To find a bulk modulus of 53 GPa within 3 GPa among 11 crystals that contain tin, we calculated the candidates one at a time with LDA in CP2K 2026.2.

Here is the volume per atom for each candidate, taken from earlier calculations.

| candidate | volume per atom (Å³) |
|---|---|
| SnPbSe2 (P4/mmm) | 26.27 |
| SiGe4Sn5 (Cm) | 26.77 |
| ZnSnTeSe (Pm) | 27.29 |
| Si6GeSn5 (Cm) | 26.66 |
| Sn2TeSeS2 (P3m1) | 24.46 |
| Cs2SnI6 (Fm-3m) | 40.70 |
| ZnNiSn2 (P-3m1) | 18.10 |
| Cs2CdSnCl6 (P4/mmm) | 29.64 |
| RbSnAs (P6_3mc) | 31.37 |
| ZnSnTeSe (P4/mmm) | 24.11 |
| Si3Sn2C (P3m1) | 19.97 |

Since earlier results for crystals that contain tin show a larger volume per atom mostly going with a lower bulk modulus, the search follows that pattern when choosing candidates. Starting with ZnSnTeSe (Pm), we get 21 GPa. That is too low, so next comes a crystal with a smaller volume per atom: Si3Sn2C, at 19.97 Å³. It gives 86 GPa. From the last two results, a straight line suggests a volume per atom of roughly 23.69 Å³. We try ZnSnTeSe (P4/mmm) (24.11 Å³), the nearest remaining, and get 62 GPa. The last two results, joined by a straight line, point to a volume per atom near 25.66 Å³. Of the remaining crystals, SnPbSe2 fits best (26.27 Å³). Its result is 61 GPa. Too high. We move to a larger volume per atom and try SiGe4Sn5 (26.77 Å³), which gives 57 GPa. After five runs, the search ends without a match. Going by the results so far and the rule behind the search, the crystal we want should have a volume per atom between 26.77 Å³ and 27.29 Å³, but none of the untried candidates falls in that range. The nearest result was SiGe4Sn5's, at 57 GPa.